**Finding the share of Te replaced by Se at which MgTe (zinc blende) reaches a given mean nearest-neighbour distance**

Our task is to locate the share of Te replaced by Se that brings the mean nearest-neighbour distance of MgTe (zinc blende) to 2.605 Å, within 0.010 Å, by means of PBEsol calculations in VASP 6.6.1. The search is restricted to the settings at which runs can be performed, namely 0, 25, 50, 75 and 100 %.

At 0 %, the initial run gives 2.789 Å. The first run was made at the extreme setting, and the value obtained is too high. Only settings on one side remain, so 50 % is taken next. It gives 2.642 Å. We have moved the right way but have not yet gone far enough. A run at 75 % gives 2.608 Å. This lies within the tolerance of the target, and the search ends here after three runs.